Task: determine the biaxial strain in the (001) plane for which the density of HfMo3N4 (P2/m) equals 10.378 g/cm³ to within 0.020 g/cm³, using MACE-MPA-0 calculations in MACE. The runs are restricted to -3, -2, -1 and 0 %, and no other settings are available.

Run 1 at 0 %: 10.243 g/cm³.

The value so far is too low. Since stretching a crystal usually lowers its density, the next setting to try is -1 %, which gives 10.380 g/cm³.

The result agrees with the target of 10.378 g/cm³ within the tolerance, so no further runs are needed.